Which of the crystals that contain silicon has the wanted maximum zone-centre phonon frequency without LO shift

The goal is to find, among 14 crystals that contain silicon, a crystal whose maximum zone-centre phonon frequency without LO shift is 950 cm⁻¹ to within 30 cm⁻¹. The maximum zone-centre phonon frequency without LO shift was computed with MACE-MPA-0+D3(BJ) in MACE 0.3.16, candidate by candidate. The mean atomic mass is already known for every candidate:

| candidate | structure | mean atomic mass (u) |
|---|---|---|
| HfSi5N8 | R-3m | 30.78 |
| ScNbSi2O8 | I-4m2 | 26.84 |
| ZnSiN2 | R3m | 30.37 |
| Ag2HgSiTe3Se | Cm | 113.27 |
| MgSiAs2O8 | Amm2 | 27.52 |
| Ba2TiSiO6 | Fm-3m | 44.66 |
| CoIrSi2 | P2_1 | 76.83 |
| CuSiBiS | R3m | 83.17 |
| Si2SnCO8 | P3 | 26.24 |
| Si2SnPbO8 | Imm2 | 42.51 |
| Zr2HfSiO8 | I-4 | 43.08 |
| In8SiGeO16 | P-1 | 49.05 |
| Zn4SiGeO8 | I-4 | 35.02 |
| Cu2HgSiSe4 | I-4 | 83.96 |

What helps here is that, in earlier results for crystals that contain silicon, a higher mean atomic mass has mostly come with a lower maximum zone-centre phonon frequency without LO shift. So the mean atomic mass can guide which one to check.

First up: ZnSiN2, with a maximum zone-centre phonon frequency without LO shift of 991 cm⁻¹. That's above the target. Next is Zn4SiGeO8, whose mean atomic mass is higher at 35.02 u, and it gives 856 cm⁻¹. That's below the target. Next is HfSi5N8, whose mean atomic mass is lower at 30.78 u, and it gives 952 cm⁻¹. This one meets the target of 950 cm⁻¹, so the search ends here after three runs.